**Screening crystals that contain palladium by Debye temperature**

Target: Debye temperature of 202 K, tolerance 9 K, among 11 crystals that contain palladium. Debye temperature is computed per candidate, using r2SCAN in the unnamed plane-wave code.

Known mean atomic mass for each candidate:

| candidate | structure | mean atomic mass (u) |
|---|---|---|
| CrPd4 | I4/m | 95.54 |
| CrPd3Pt | Cm | 113.27 |
| PdPt3Te3Se5 | R3 | 122.44 |
| Na2PdC2 | P-3m1 | 35.28 |
| BePd | CsCl type | 57.72 |
| AgPdSnSb | P3m1 | 113.69 |
| PdSb | NiAs type | 114.09 |
| PdW2B2 | Immm | 99.14 |
| Sc4Pd3PtSb4 | P-43m | 98.43 |
| CaPd5 | P6/mmm | 95.36 |
| HfPdRuSi2 | I-4m2 | 88.43 |

For crystals that contain palladium, a higher mean atomic mass has mostly gone with a lower Debye temperature in earlier results. That trend steers the selection.

Starting with CrPd3Pt, the Debye temperature comes out as 279 K.

The result is above target, so PdPt3Te3Se5, with a higher mean atomic mass of 122.44 u, is next. It gives 208 K.

This crystal meets the target within tolerance. The search stops here.